The volume per atom of crystals that contain bromine and a search for a target value

This part looks for a crystal among 10 crystals that contain bromine whose volume per atom is 22.350 Å³, with a tolerance of 0.700 Å³. Candidates are calculated one after the other with PBE+D3, using CP2K.

The mean atomic mass of each candidate is already known and is listed in the table below.

| candidate | structure | mean atomic mass (u) |
|---|---|---|
| LiBrO3 | R3m | 27.0 |
| SrIBr | P4/nmm | 98.1 |
| Cs2CaZnBr6 | Fm-3m | 85.1 |
| Cs2IBr | P4/mmm | 118.2 |
| Cs2InAuBr6 | Fm-3m | 105.7 |
| SnPbBr6 | R3 | 100.7 |
| Li2AgBr3 | C2/m | 60.2 |
| Zn4SbBr2N | I-4m2 | 69.6 |
| AuBr | zinc blende | 138.4 |
| Cu2SeBr | R3m | 71.5 |

Previous results for crystals that contain bromine indicate that the volume per atom is mostly larger where the mean atomic mass is higher. This relation guided the search.

1. The first candidate is Cs2CaZnBr6, and its volume per atom comes out as 34.039 Å³.
2. The result lies above the target, so Li2AgBr3 is tried next, as its mean atomic mass is lower (60.2 u). It gives 21.995 Å³.

This matches the target of 22.350 Å³ within the tolerance, so the search among the crystals ends here.